Effect of biaxial strain in the (001) plane on the volume per atom of TaAl3 (I4/mmm)

At which biaxial strain in the (001) plane does the volume per atom of TaAl3 (I4/mmm) reach 15.93 Å³, within 0.04 Å³? Calculations with SCAN in VASP answer this question. At present, runs can be set up at -1, 0, +1 and +2 % only.

Starting at 0 %, the calculation yields 15.47 Å³.

Because stretching a crystal usually gives it more volume, a value that is too low calls for a move toward +1 %. The run there gives 15.71 Å³.

The last two runs, joined by a straight line, point to about +1.9 %. Taking the nearest setting, +2 %, gives 15.95 Å³.

Since the result falls within the tolerance of the target, the search ends.

Listed in the following table are all runs, in the order they were made.

```
strain (%)	volume per atom (Å³)
0	15.47
1	15.71
2	15.95
```